We want the share of Si replaced by B that brings the lattice parameter c of Si3C (Imm2) to 6.07 Å, allowing 0.01 Å either way. Calculations with PBEsol in the unnamed code settle this. Calculations are only available at the following settings: 0, 1.85, 3.33 and 8.33 %.

The first run, at 3.33 %, gives 6.04 Å. The value is too low. With a single run we cannot yet tell the direction, so the next run is at 0 %, which gives 6.07 Å. That is within the tolerance, so the search stops here.